We searched for the biaxial strain in the (010) plane that brings the maximum atomic spin moment of MnCoNi2 (Pmmm) to 2.800 μB within 0.005 μB, using PBEsol in GPAW. The possible settings are 0, +0.5, +1 and +1.5 %, and no others.

Starting at +0.5 %, we obtain 2.762 μB. The value is too low. With only one point, the direction is unclear, so we try +1.5 %, which gives 2.815 μB. A linear estimate from the last two runs puts the target at about +1.22 %, so we run the closest setting, +1 %, and get 2.789 μB. The target of 2.800 μB falls between the results for +1 % and +1.5 %, two adjacent settings, and neither result is within tolerance. So no setting fits. The closest is +1 % (2.789 μB), and a straight line between the two meets the target at roughly +1.21 %.

All runs, in the order made:

| strain (%) | max. spin moment of an atom (μB) |
|---|---|
| 0.5 | 2.762 |
| 1.5 | 2.815 |
| 1 | 2.789 |